Among 12 crystals that contain magnesium, which one reaches a mean nearest-neighbour distance of 3.189 Å, within 0.030 Å? We calculate the mean nearest-neighbour distance with SevenNet-l3i5 in SevenNet, candidate by candidate. We already know the mean atomic mass of every candidate. It is listed below:

<table>
<tr><th>candidate</th><th>mean atomic mass (u)</th></tr>
<tr><td>RbKMg2F6 (P4/mmm)</td><td>28.72</td></tr>
<tr><td>Mg2ZnSnO4 (Cmmm)</td><td>37.09</td></tr>
<tr><td>Mg3ZnSe4 (Cm)</td><td>56.77</td></tr>
<tr><td>Mg2Sn3O5 (C2/m)</td><td>48.47</td></tr>
<tr><td>MgCO3 (R-3c)</td><td>16.86</td></tr>
<tr><td>Sr2MgTeO6 (Fm-3m)</td><td>42.31</td></tr>
<tr><td>Mg2ZnCdSe4 (P4/mmm)</td><td>67.79</td></tr>
<tr><td>MgZn3Te4 (P-43m)</td><td>91.36</td></tr>
<tr><td>Mg3Zn3W2N8 (Pm)</td><td>46.80</td></tr>
<tr><td>Mg6SeSO4 (P-3m1)</td><td>26.74</td></tr>
<tr><td>MgZnCdO3 (Cmc2_1)</td><td>41.68</td></tr>
<tr><td>BaMgGe (half-Heusler)</td><td>78.09</td></tr>
</table>

Earlier results for crystals that contain magnesium show a trend. Those with a higher mean atomic mass mostly have a larger mean nearest-neighbour distance. We use this to guide the choice.

We start with Sr2MgTeO6. The result is 2.130 Å.

Too low. The next choice is BaMgGe, whose mean atomic mass is higher, at 78.09 u. Its result is 3.182 Å.

The target was 3.189 Å. This crystal meets it, so the search stops here.